Search over pressure for a set lattice parameter a in GaSbTeS2 (Imm2)

For GaSbTeS2 (Imm2), the question is which pressure gives a lattice parameter a of 6.896 Å, to within 0.020 Å. It is answered with PET-OMAD-S calculations in UPET. Only the following settings can be calculated: 0, 1, 2 and 3 GPa.

Starting at 0 GPa gives 7.136 Å.

With the result too high and given that pressure usually shortens the lattice parameters, the search moves to 2 GPa: 6.892 Å. That meets the target of 6.896 Å within the tolerance, and the search stops after two runs.